Volume per atom across crystals of space group R32: finding a suitable candidate

Among 11 crystals of space group R32, we want the one whose volume per atom lies within 0.20 Å³ of 11.05 Å³. We calculate the volume per atom for one candidate at a time with MACE-MPA-0+D3(BJ), using MACE 0.3.16.

For each candidate the mean atomic mass is known in advance. The values are as follows.

| candidate | mean atomic mass (u) |
|---|---|
| BaSc2TiO6 | 37.1 |
| YInO3 | 50.3 |
| SrZr3O6 | 45.7 |
| Y2ZrPbO6 | 57.2 |
| BaTiAl2O6 | 33.5 |
| MgSnO3 | 38.2 |
| MgGeO3 | 29.0 |
| ScAl5N6 | 22.0 |
| LaScAl2O6 | 33.4 |
| MgSiO3 | 20.1 |
| BaAl2SnO6 | 40.6 |

In earlier results for crystals of space group R32, candidates with a higher mean atomic mass mostly showed a larger volume per atom. That trend guides the selection here.

1. The calculation for MgSnO3, our first candidate, returns 11.39 Å³.
2. That is above the target, so the next candidate should have a lower mean atomic mass: BaSc2TiO6, whose mean atomic mass is 37.1 u. It gives 13.28 Å³.
3. The result for BaSc2TiO6 moved away from the target, against the rule of thumb, so mean atomic mass is not all that counts. The search continues. To bring the value down toward the target, we try a lower mean atomic mass. ScAl5N6, at 22.0 u, gives 10.22 Å³.
4. According to a straight line through the two most recent results, the target corresponds to a mean atomic mass of about 26.1 u. The candidate closest to this value is MgGeO3, with 29.0 u, and it produces 9.80 Å³.
5. MgGeO3 did not follow the rule of thumb and moved the result away from the target. We continue, keeping in mind that mean atomic mass is not the whole story. Since the value is too low, the next choice is BaTiAl2O6, whose mean atomic mass of 33.5 u is higher. It yields 10.94 Å³.

This crystal falls within the tolerance of the target, so the search ends with it.